At which pressure the density of HfTi2Pb3O9 (Cmmm) reaches 8.948 g/cm³, within 0.030 g/cm³, is determined below by a series of r2SCAN calculations in the unnamed plane-wave code. The available runs are restricted to the settings 0, 3, 6 and 12 GPa.

The search starts at 3 GPa, where the result is 9.086 g/cm³. The last value was too high. Because pressure raises the density, the search continued at 0 GPa, where the value is 8.937 g/cm³. This lies within the tolerance, and the search is complete after two runs. The setting for exactly 8.948 g/cm³, interpolated between the runs, is about 0.22 GPa.